Crystals of space group R3 selected by their band gap

One by one, 8 crystals of space group R3 are calculated with PBEsol0 in VASP 6.6.1, with the goal of finding a band gap of 3.775 eV within 0.200 eV. The geometries were taken from an earlier relaxation with PBE.

For every candidate, the mean atomic mass is known in advance and is given in the following table.

```
candidate   mean atomic mass (u)
Mg2SiGeO6                  24.53
Li2TaNbS6                  48.01
Li2TaNbO6                  38.37
Li2TaNbSe6                 76.16
ScAl2BiO6                  40.39
LaAl2BiO6                  49.78
LaSc2AlO6                  35.18
Mg2TiSiO6                  22.06
```

Earlier results for crystals of space group R3 show that those with a higher mean atomic mass mostly have a smaller band gap. This trend guides the choice among the candidates. The search starts with Mg2SiGeO6, whose band gap is found to be 6.957 eV. This is too high, so a crystal with a higher mean atomic mass is chosen next: LaAl2BiO6, with a mean atomic mass of 49.78 u. It gives 5.060 eV. Since the value is too high, we move to a crystal with a higher mean atomic mass, namely Li2TaNbSe6 at 76.16 u. Its result is 1.437 eV. After three runs, the search closes without finding the crystal it was looking for. Judging from the results and the guiding rule, that crystal should have a mean atomic mass somewhere between 49.78 u and 76.16 u, yet no remaining candidate lies in this interval. The nearest value obtained was 5.060 eV, for LaAl2BiO6.